This entry seeks the biaxial strain in the (001) plane at which Ga2BP3 (Imm2) has a volume per atom of 16.9 Å³. A deviation of 0.1 Å³ is accepted. The runs use MACE-MPA-0 in MACE. Runs are available only at the following settings: -3, -1.5, 0, +1.5 and +3 %.

The first run, at 0 %, gives 17.5 Å³.

The result up to now is too high. The relevant fact is that stretching a crystal usually gives it more volume. This points toward -3 %. At -3 % the value is 16.9 Å³.

This is close enough to the target. No further runs are needed.